A series of LDA calculations with VASP was used to identify the strain along [010] under uniaxial stress at which the volume per atom of Hf4SO7 (P1) comes to 11.45 Å³, within 0.01 Å³. Calculations are available only at the following settings: -2, -1, 0, +1 and +2 %.

The first run, at +1 %, gives 11.53 Å³. It is known that stretching a crystal usually gives it more volume. As the value so far was too high, the search moved to 0 %, where the result was 11.49 Å³. The straight line through the last two points meets the target at roughly −1.0 %. We therefore ran −1 %, the nearest available setting, and obtained 11.45 Å³. The result is within the tolerance, so no further runs were required.